**Finding the biaxial strain in the (001) plane at which InTe (rock salt) attains a chosen maximum zone-centre phonon frequency without LO shift**

Using PBEsol in CP2K 2026.2, I searched for the biaxial strain in the (001) plane at which the calculated maximum zone-centre phonon frequency without LO shift of InTe (rock salt) equals 129.47 cm⁻¹ to within 2.00 cm⁻¹. Calculations can be carried out only at the following settings: -3.6, -2.4, -1.2 and 0 %.

The initial calculation at 0 % resulted in 88.05 cm⁻¹. My first run, at an end of the range of settings, fell short of the target. With every remaining setting on one side of it, I continued with −1.2 % and obtained 101.48 cm⁻¹. A linear estimate from the last two runs places the target near −3.7 %. I therefore ran at −3.6 %, the closest setting available, and obtained 128.49 cm⁻¹. This lies within the tolerance around the target of 129.47 cm⁻¹, so I ended the search after three runs.